# Crystals that contain germanium: screening for a given minimum direct gap

Which of these 12 crystals that contain germanium has a minimum direct gap of 2.91 eV, within 0.10 eV? I calculated the minimum direct gap with LDA in GPAW, one candidate at a time. Structure relaxation was done earlier with PBE, and I kept those structures here. For each candidate the mean atomic mass is already known and given here.

```
candidate         mean atomic mass (u)
Ge2SnO6 (C222)                    40.0
GeTeO4 (Cmmm)                     44.0
GeSnO3 (Amm2)                     47.9
HfTi2GeO8 (P2/m)                  39.6
SiGeO4 (P2_1)                     27.5
GeSn3O8 (P2/m)                    46.4
Li8SiGeO8 (Amm2)                  15.8
Ge2TeS (Pm)                       76.2
SiGe (Amm2)                       50.4
Si14GeSn (P-42m)                  36.5
Mg2GeSnO6 (R3)                    33.6
SiGePbN4 (Pm)                     52.0
```

Earlier results for crystals that contain germanium show that those with a higher mean atomic mass mostly have a smaller minimum direct gap. I used this to guide the choice.

I began with SiGePbN4 and got 0.50 eV. To bring the value up I chose SiGeO4, with a lower mean atomic mass (27.5 u). It gives 3.87 eV. A straight line through the last two results puts the target at a mean atomic mass of about 34.5 u. The nearest candidate left is Mg2GeSnO6 (33.6 u), and it gives 2.36 eV. After three runs, the search ends without a match. Going by the results so far and the rule I used to pick candidates, the crystal I am after should have a mean atomic mass between 27.5 u and 33.6 u, but none of the untried candidates falls in that range. The closest I got was Mg2GeSnO6, at 2.36 eV.